**A prescribed lattice parameter a for CaO (rock salt) and the share of Ca replaced by Mg required to reach it**

The aim is to find the share of Ca replaced by Mg that brings the lattice parameter a of CaO (rock salt) to 4.8257 Å, within 0.0300 Å. This is done by a sequence of calculations with PBE in VASP. The settings open to calculation are restricted to 0, 25, 50, 75 and 100 %.

A value of 4.2469 Å results from the first run, at 100 %.
A value that is too low was obtained in the first run, which used the end point of the range of settings. The remaining settings all lie on one side of it, and 75 % is taken next. It gives 4.4389 Å.
A straight line drawn through the last two points meets the target at about 25 %. The next run is carried out at the nearest available setting, 25 %, with the result 4.7210 Å.
A linear estimate from the last two runs places the target at about 6 %. The run is therefore made at 0 %, the nearest available setting, and yields 4.8306 Å.
The tolerance is thereby met, and no further runs are needed.

All runs described in the preceding paragraphs are collected in the following table, in the order in which they were performed.

```
share replaced (%)	a (Å)
100	4.2469
75	4.4389
25	4.7210
0	4.8306
```